This search looks for the strain along [001] under uniaxial stress that brings the density of TaCo3 (Cu3Au type) to 12.27 g/cm³, to within 0.01 g/cm³, using PBE in GPAW. Because runs can only be performed at -1, 0, +1 and +2 %, the question comes down to choosing among these settings.

Starting at 0 %, the calculation returns 12.31 g/cm³. It is known that stretching a crystal usually lowers its density. Since the value found so far is too high, the search shifts accordingly to +1 %, where the result is 12.27 g/cm³. That falls inside the tolerance, which brings the search to a close.